The task is to find, among 9 crystals of space group Cmmm that contain molybdenum, one whose shear modulus is 79 GPa to within 2 GPa. Each candidate is calculated separately with EAM in LAMMPS.

For each candidate the mean nearest-neighbour distance is already known from earlier calculations:

```
candidate  mean nearest-neighbour distance (Å)
WMo                                      2.739
ZrTaMo                                   2.818
TiMo7                                    2.719
TaWMo4                                   2.736
TaW4Mo3                                  2.739
TaMo                                     2.780
Ta5Mo                                    2.816
TiTaMo4                                  2.752
TiMo3                                    2.719
```

For crystals of space group Cmmm that contain molybdenum, earlier results show that mean nearest-neighbour distance and shear modulus mostly move in opposite directions: a larger mean nearest-neighbour distance usually means a lower shear modulus. The choice follows from this.

Our first choice is TiMo7, and its shear modulus is 107 GPa. Since the value is too high, we choose TiTaMo4, whose mean nearest-neighbour distance is larger, at 2.752 Å. Its result is 99 GPa. This is too high, so the next candidate should have a larger mean nearest-neighbour distance: TaMo, with 2.780 Å. It gives 92 GPa. The result is above the target. We therefore turn to a crystal with a larger mean nearest-neighbour distance, namely Ta5Mo (2.816 Å), and obtain 74 GPa. Across four runs, no crystal was found that meets the requirement. The reasoning is as follows: the rule and the results gathered so far point to a mean nearest-neighbour distance between 2.780 Å and 2.816 Å, but none of the candidates still untried has a value in that window. The closest result was obtained for Ta5Mo, namely 74 GPa.